At which pressure does the lattice parameter b of Al3Ga5As8 (Cm) equal 3.8935 Å, within 0.0060 Å? r2SCAN calculations in GPAW are used to answer this. Runs are available at 0, 2, 4 and 8 GPa and at no intermediate or further settings.

The first run, at 0 GPa, gives 4.0083 Å. It is known that pressure usually shortens the lattice parameters. With the current value too high, this points to 4 GPa as the next setting. The run gave 3.9438 Å. A linear estimate from the last two results gives about 7.1 GPa. The closest setting that can be used is 8 GPa, and it gives 3.8911 Å. This is within the tolerance, so the search ends after three runs.